# Screening crystals of space group Cmc2_1 for a target minimum direct gap

Here we look for a crystal among 10 crystals of space group Cmc2_1 with a minimum direct gap of 1.47 eV, within 0.07 eV, calculating the minimum direct gap with PBE in Quantum ESPRESSO 7.5 candidate by candidate. From earlier calculations, the candidates have the following values of mean nearest-neighbour distance.

| candidate | mean nearest-neighbour distance (Å) |
|---|---|
| Si2N2O | 1.6775 |
| K2PbO3 | 2.3194 |
| Si2P2O | 1.8961 |
| LaTaN2F2 | 2.0911 |
| Cs2PbO3 | 2.4335 |
| ZrGeTe4 | 2.7671 |
| ScIn2N3 | 2.1305 |
| Ti3N2O3 | 1.9320 |
| Sc2ZrHfO7 | 2.0305 |
| Si2As2O | 1.9555 |

The choice here is guided by earlier results for crystals of space group Cmc2_1, where a larger mean nearest-neighbour distance has mostly come with a smaller minimum direct gap.

First up is ZrGeTe4, with a result of 0.51 eV.

Since the result is below the target, a crystal with a smaller mean nearest-neighbour distance comes next. Cs2PbO3, at 2.4335 Å, gives 1.48 eV.

That matches 1.47 eV within the tolerance, so this crystal is the one sought, found after two runs.